The thickness of a film with (010) faces that gives ZnCdO2 (Cm) a chosen electron affinity

Task: find the thickness of a film with (010) faces at which the electron affinity of ZnCdO2 (Cm) reaches 4.18 eV, within 0.04 eV. Calculations with PBE in Quantum ESPRESSO answer this. The available settings are 3.4, 5.1, 6.8 and 8.6 Å, and nothing in between can be run.

At 5.1 Å, the first result is 4.64 eV. Above target. A second run at 3.4 Å is needed to see the direction, and it gives 4.20 eV. This lies within the tolerance. Done in two runs.